## Tuning the in-plane stress of Si3Ge3Sn2 (Cm) by biaxial strain in the (100) plane

The target is an in-plane stress of -1.0 GPa for Si3Ge3Sn2 (Cm), with a tolerance of 0.2 GPa. The setting varied is biaxial strain in the (100) plane, and each point is calculated with PET-MAD-S 1.6 in UPET 0.3.1. Only -1.6, -0.8, +0.8 and +1.6 % can be used as settings for the runs.

The search begins at +0.8 %, with a result of 1.0 GPa.
The search moves to -1.6 %, because the value is too high and more stretching needs more tensile stress. The result there is -2.1 GPa.
By a linear estimate, the target lies at about -0.75 %. The next run uses -0.8 %, the nearest available, and gives -1.0 GPa.
That matches the target of -1.0 GPa within the tolerance, and the search stops here.